We ask what pressure brings the mean nearest-neighbour distance of ScTaPb2O6 (P4/mmm) to 2.154 Å, allowing a deviation of 0.001 Å. The answer is sought through calculations with SevenNet-0 in SevenNet 0.13.0. The search is confined to the settings 0, 2, 4 and 8 GPa, since these are the only ones at which a run can be made.

A first calculation at 0 GPa yields 2.162 Å. It is known that pressure usually brings the atoms closer together. With the current value too high, this fixes the side on which the search must continue, and the run with 4 GPa returned 2.147 Å. A straight line through the last two runs reaches the target at about 2.1 GPa. The nearest available setting is 2 GPa, which gives 2.154 Å. This lies within the tolerance, and the search ends here.